Here we search for the biaxial strain in the (001) plane that brings the density of In4Au (Ccce) to 8.31 g/cm³ within 0.01 g/cm³, using PBE in VASP 6.6.1. Our choice is restricted to -1.5, -0.75, 0, +0.75 and +1.5 %, because these are the only settings at which a run can be done.

The first run, at 0 %, gives 8.37 g/cm³.

The value so far is too high. Since stretching a crystal usually lowers its density, the next run uses +0.75 %, which gives 8.31 g/cm³. With this, we are within the tolerance of the target, and no further runs are needed.